Among 12 crystals that contain titanium, the one sought has a density of 2.237 g/cm³, allowing 0.100 g/cm³. Its density is obtained candidate by candidate with SevenNet-l3i5 in SevenNet 0.13.0.

The table lists the candidates with their known mean atomic masses.

```json
[
  {"candidate": "TiSe (NiAs type)", "mean atomic mass (u)": 63.4},
  {"candidate": "CdTiO3 (R-3)", "mean atomic mass (u)": 41.7},
  {"candidate": "Ti2SnPbO6 (R-3)", "mean atomic mass (u)": 51.8},
  {"candidate": "TiPdGe (P4/nmm)", "mean atomic mass (u)": 75.6},
  {"candidate": "TiV4CN4 (P3m1)", "mean atomic mass (u)": 32.0},
  {"candidate": "Ti2O (CdI2 type)", "mean atomic mass (u)": 37.2},
  {"candidate": "Ti3TaO8 (Immm)", "mean atomic mass (u)": 37.7},
  {"candidate": "TiPbTeO2 (P4/mmm)", "mean atomic mass (u)": 82.9},
  {"candidate": "ZrHf2Ti3H6 (Pm)", "mean atomic mass (u)": 49.8},
  {"candidate": "TiAlBi2O6 (Fm-3m)", "mean atomic mass (u)": 58.9},
  {"candidate": "TiGeO4 (F-43m)", "mean atomic mass (u)": 30.7},
  {"candidate": "TiTaSi2Ge2 (F222)", "mean atomic mass (u)": 71.7}
]
```

For crystals that contain titanium, earlier results show that the density is mostly higher where the mean atomic mass is higher. This rule guides which candidate comes next. The search opens with ZrHf2Ti3H6, whose density comes out as 7.219 g/cm³. Too high a value calls for a lower mean atomic mass. The candidate TiGeO4, with 30.7 u, is calculated next and gives 2.204 g/cm³. This crystal matches the target of 2.237 g/cm³ and is the one that was looked for. The search ends after two runs.